For KInP2S7 (C2), we searched for the pressure at which the effective electron mass equals 1.311 mₑ to within 0.010 mₑ, using r2SCAN as implemented in the unnamed code. The setting can take only the values 0, 0.5, 1 and 2 GPa, and no other values were available for the calculations.

The search begins at 0 GPa, with a result of 1.576 mₑ. Because the first run was made at an extreme setting and its value came out too high, the search can move in one direction only. With 1 GPa, the result is 1.484 mₑ.

Moving in the same direction, but further, to 2 GPa, gives 1.306 mₑ. This is within the tolerance of the target, and the search ends here.